### Searching crystals that contain strontium for a target minimum direct gap

Which of 12 crystals that contain strontium has a minimum direct gap of 1.3 eV, within 0.1 eV? The minimum direct gap is calculated with r2SCAN+D3(BJ) in VASP, one candidate at a time. Each candidate's formation energy is known from earlier calculations and appears in the following table.

| candidate | formation energy (eV/atom) |
|---|---|
| SrTe (rock salt) | −2.06 |
| Sr2AuP (Heusler) | −1.05 |
| SrO (rock salt) | −3.08 |
| SrSnO2 (P4mm) | −2.19 |
| K2SrH2Br2 (P4/mmm) | −1.36 |
| KSrIn3P4 (P-43m) | −0.20 |
| SrCaBr4 (P4/nmm) | −2.32 |
| NaSrIn3P4 (P-43m) | −0.42 |
| Sr2Si (antifluorite) | −0.47 |
| SrPbH4 (P4/nmm) | −0.20 |
| SrMg2Bi2 (P-3m1) | −0.74 |
| SrPbCl4 (P4/nmm) | −2.00 |

For crystals that contain strontium, earlier results show that the minimum direct gap is mostly smaller when the formation energy is higher, so the next candidate is chosen with that in mind.

Calculated first, SrCaBr4 gives a minimum direct gap of 4.2 eV. Too high, so the search moves to a higher formation energy. NaSrIn3P4, at −0.42 eV/atom, gives 0.7 eV. A linear estimate puts the target near a formation energy of −0.75 eV/atom, so SrMg2Bi2, the nearest remaining at −0.74 eV/atom, comes next. The result is 1.1 eV. By a straight line through the last two results, the target lies at a formation energy of roughly −0.90 eV/atom. Next is Sr2AuP (−1.05 eV/atom), with a result of 1.3 eV. It is therefore the crystal that was sought, and no further candidates need checking.